The question here is at which biaxial strain in the (11-20) plane the density of Zn2TeS (P3m1) reaches 4.94 g/cm³, within 0.01 g/cm³. We answer it with PET-OMat-S calculations in UPET. The available settings are limited to -2.25, -1.5, -0.75 and 0 %.

The first run, at −0.75 %, gives 4.90 g/cm³. Our current value is too low, and stretching a crystal usually lowers its density. The search therefore moves to −1.5 %, which gives 4.94 g/cm³. The search is complete after two runs. The setting −1.5 % gives 4.94 g/cm³, which meets the target of 4.94 g/cm³.